Using revPBE in SIESTA, we calculate the formation energy of 11 crystals that contain lithium one at a time until one comes to −2.6912 eV/atom, within 0.0900 eV/atom.

The table below gives the volume per atom for each candidate, as obtained in earlier calculations.

```
candidate           volume per atom (Å³)
NaLiTaNbO6 (R3)                   12.031
Na2LiNbO4 (P-6m2)                 13.530
LiNbO3 (R-3)                      11.863
LiTaO3 (R-3c)                     11.123
Li2HfWO6 (P4/m)                   11.964
Li2AlAgN2 (Pmn2_1)                11.199
LiZn3 (P6_3/mmc)                  14.179
LiZn (CsCl type)                  14.608
LiNbO3 (R-3c)                     11.154
Li2NbBiO6 (R3)                    11.979
Na2Li2SeS3 (P3m1)                 21.782
```

Earlier results for crystals that contain lithium show that those with a larger volume per atom mostly have a higher formation energy, and we use this to guide the choice.

For the first candidate, LiNbO3 (R-3), the calculation gives −2.5030 eV/atom.

The value is too high. LiNbO3 (R-3c) has a smaller volume per atom, namely 11.154 Å³, so it comes next, giving −2.4750 eV/atom.

With LiNbO3 (R-3c), the result went away from the target, contrary to the rule of thumb. Clearly the volume per atom is not the whole story, but we continue. To bring the result down, we choose LiTaO3, whose volume per atom is smaller at 11.123 Å³. The calculation gives −2.6353 eV/atom.

With this result inside the tolerance, the search has found its crystal after three runs.